The biaxial strain in the (0001) plane at which the band gap of GaS (P6_3/mmc) attains 1.585 eV, within 0.020 eV, was located by means of PBE+D3 calculations in GPAW. Runs are available at -2.25, -1.5, -0.75 and 0 % and at no other settings.

At 0 %, the initial run gave a value of 1.511 eV. An extreme setting was used for the first run, and its value fell short of the target. The remaining candidates therefore all lay to one side of it. Moving to −1.5 % gave 1.689 eV. From a linear estimate through the last two runs, the target should be reached at roughly −0.62 %. At −0.75 %, the closest accessible setting, the value was 1.629 eV. Although the target of 1.585 eV is bracketed by the results for −0.75 % and 0 %, two neighbouring settings, neither lies within the tolerance, so the search stops without a match. The closest result is 1.629 eV, obtained with −0.75 %. Interpolating linearly, the target would be reached at roughly −0.47 %.